Matching a desired band gap among crystals of space group P4/mmm

Which of 9 crystals of space group P4/mmm has a band gap of 0.728 eV, within 0.100 eV? To find out, the band gap is calculated with r2SCAN+D3(BJ) in VASP, one candidate at a time. The geometry of each crystal came from an earlier relaxation with PBEsol, a method other than the one used for the values here. The following table gives the known mean atomic mass for every candidate.

```
candidate   mean atomic mass (u)
Cs2CuSbF6                     57
BaSn2PbO6                     68
InAlN2                        42
Cs2AgBiCl6                    80
K4SeS                         45
Cs2HgGeBr6                   102
Sb                           122
RbNaBr2                       67
Cs2CdSnCl6                    71
```

The choice is guided by a trend seen in earlier results for crystals of space group P4/mmm: those with a higher mean atomic mass mostly have a smaller band gap.

The search starts with Cs2AgBiCl6, which gives 0.000 eV. That is too low, so the next candidate should have a lower mean atomic mass: RbNaBr2, with 67 u. It gives 4.471 eV. Following a straight line through the last two points leads to a mean atomic mass of about 78 u. The best match left is Cs2CdSnCl6, with 71 u, and the calculation returns 0.407 eV. The value lies below the target. A lower mean atomic mass is needed, and BaSn2PbO6, with 68 u, gives 2.009 eV. The search closes here with nothing found. The results so far, read together with the rule that guided each choice, place the wanted mean atomic mass between 68 u and 71 u. No candidate left to try lies in that range, and the closest any result came was Cs2CdSnCl6's 0.407 eV.